**Matching a target mean nearest-neighbour distance within crystals that contain gallium**

We screen 10 crystals that contain gallium for a mean nearest-neighbour distance of 2.75 Å, allowing 0.03 Å, with sequential PBE+D3(BJ) calculations in GPAW.

We list the known mean atomic mass of the candidates below.

| candidate | structure | mean atomic mass (u) |
|---|---|---|
| GaP | zinc blende | 50.35 |
| GaSbTe2S | R3m | 95.75 |
| GaSbBr | P-3m1 | 90.46 |
| GaInSbP | Pmm2 | 84.32 |
| GaCuO2 | P6_3/mmc | 41.32 |
| GaInSe2 | P3m1 | 85.62 |
| GaSbTeSe2 | Pm | 95.41 |
| Li3AlGaInO6 | Cm | 27.36 |
| GaIn2P3 | P3m1 | 65.38 |
| GaAgSb2Se5 | P3m1 | 90.66 |

We select candidates using earlier results for crystals that contain gallium, in which a higher mean atomic mass mostly accompanies a larger mean nearest-neighbour distance.

For Li3AlGaInO6, the first candidate, the calculation gives 2.01 Å. A higher mean atomic mass should raise the result, so we calculate GaInSbP, with 84.32 u, and find 2.53 Å. Since the result is too low, the next candidate has a higher mean atomic mass. GaSbTe2S (95.75 u) gives 2.79 Å. From a straight line through the two most recent results, the target corresponds to a mean atomic mass of about 93.99 u. The closest remaining crystal is GaSbTeSe2 (95.41 u), with a result of 2.74 Å. The crystal thus meets the target of 2.75 Å, and no further candidate is needed.